Among 13 crystals that contain phosphorus, we look for one with an effective electron mass of 0.895 mₑ within 0.020 mₑ. The effective electron mass is calculated for one candidate at a time with revTPSS in VASP 6.6.1. The geometries used here come from an earlier relaxation with PBEsol. Earlier calculations provide the band gap for every candidate. The following table collects these values.

```
candidate    structure  band gap (eV)
Al3Ga2AsP4         R3m          1.358
BaSnPCl            R3m          1.081
Al5Sb2As2P         R3m          0.624
In4AsP3          I-42m          0.527
Na6AsPSe4S4         P1          1.211
SrSnPCl            R3m          1.236
Na3PSe4        P-42_1c          1.195
AlGa2SbP2        I-4m2          0.589
Al2AsP             R3m          1.374
Al2PBr          Pmn2_1          1.463
Al3In2AsP4         R3m          1.352
AlGa2P2N         I-4m2          0.681
Ga2InAsP2         Imm2          0.899
```

Earlier results for crystals that contain phosphorus show that those with a larger band gap mostly have a larger effective electron mass. This guides the choice among the candidates.

For Na6AsPSe4S4, the first candidate, the effective electron mass is 0.505 mₑ. Since the value is too low, Al2PBr is taken next for its larger band gap of 1.463 eV. The result is 0.889 mₑ. The result agrees with the target of 0.895 mₑ within the tolerance. This crystal is the one looked for.